**Locating the strain along [110] under uniaxial stress that yields a desired volume per atom for Pt (fcc)**

At which strain along [110] under uniaxial stress does the volume per atom of Pt (fcc) reach 15.66 Å³, within 0.01 Å³? We answer this with PW91 calculations in GPAW. No setting other than -2.4, -1.6, -0.8 and 0 % can be sampled.

Starting from 0 %, the calculation gives 15.69 Å³.
-1.6 % is chosen next because the value is too high and stretching a crystal usually gives it more volume. This run gives 15.63 Å³.
The last two results, joined by a straight line, meet the target at roughly -0.80 %. At -0.8 %, the nearest setting, the calculation yields 15.66 Å³.
The result is close enough to the target of 15.66 Å³, so no further runs are needed.